Here is the search for a band gap of 0.8 eV, within 0.1 eV, among 14 crystals of four elements. The band gap was calculated for one candidate at a time, with r2SCAN in GPAW. The table below gives the mean nearest-neighbour distance for each candidate, taken from earlier calculations.

```
candidate            mean nearest-neighbour distance (Å)
Ga3AuAs2Se2 (P-4m2)                                2.476
Mg3CdTe2Se2 (Pmmm)                                 2.864
Mg2ZrPbO6 (Fm-3m)                                  2.210
La2YTaO7 (Cmmm)                                    2.151
MnCu2SnSe4 (I-42m)                                 2.457
YScAl2N4 (Pmmm)                                    2.183
TiNi3Ru3Mo (P4mm)                                  2.562
ZnCd3Se2S2 (P3m1)                                  2.513
Hf2SiGeO8 (C2/m)                                   1.871
KNa2PS4 (I-42m)                                    2.391
YSc2InN4 (P4mm)                                    2.238
Zr3HfC2N2 (Cmmm)                                   2.305
HgSnTeS (P4/mmm)                                   2.849
Ge2Sb2Te4Se (Cm)                                   2.755
```

Earlier results for crystals of four elements show that those with a larger mean nearest-neighbour distance mostly have a smaller band gap, and I used that to guide the choice. For Ga3AuAs2Se2, the first candidate, the band gap came out as 0.0 eV. Too low, so I moved to a crystal with a smaller mean nearest-neighbour distance, namely Zr3HfC2N2 (2.305 Å), which gave 0.0 eV. That is too low, so the next candidate had a smaller mean nearest-neighbour distance: La2YTaO7, at 2.151 Å. It gave 3.8 eV. Fitting a straight line to the last two results gives a mean nearest-neighbour distance of 2.273 Å or so for the target. Among the rest, YSc2InN4 is closest at 2.238 Å, and its value came to 0.8 eV. So this is the crystal in question, and the search ended after four runs.